# Finding the biaxial strain in its plane that gives GeSe (single layer) a target electron affinity

We want to find the biaxial strain in its plane at which GeSe (single layer) has an electron affinity of 3.419 eV, to within 0.010 eV, using PBEsol in GPAW. Because runs can only be done at -1.5, 0, +1.5 and +3 %, the question has to be settled at one of these settings.

Starting from +1.5 %, the result is 3.536 eV. This is too high, and a single run does not tell us which way to go, so a second run is made at +3 %. It gives 3.645 eV. From a straight line through the previous two points, the target should lie at roughly -0.1 %. Running at the nearest setting, 0 %, gives 3.419 eV. This meets the tolerance, and the search is finished.